Calculations with PBE in VASP are used to find the pressure at which Cs2Zn3SeN2 (P6/mmm) has a density of 4.46 g/cm³, to within 0.03 g/cm³. At settings other than 0, 1.5, 3 and 4.5 GPa, no runs could be done.

We start at 0 GPa, which gives 3.80 g/cm³. Up to this point the value was too low. It is known that pressure raises the density, so the search moved to 3 GPa and obtained 4.30 g/cm³.

From a straight line through the last two runs, the target should be reached near 4.0 GPa. The run at 4.5 GPa, the nearest available setting, gives 4.46 g/cm³. The difference from the target is within the tolerance, and the search was complete after three runs.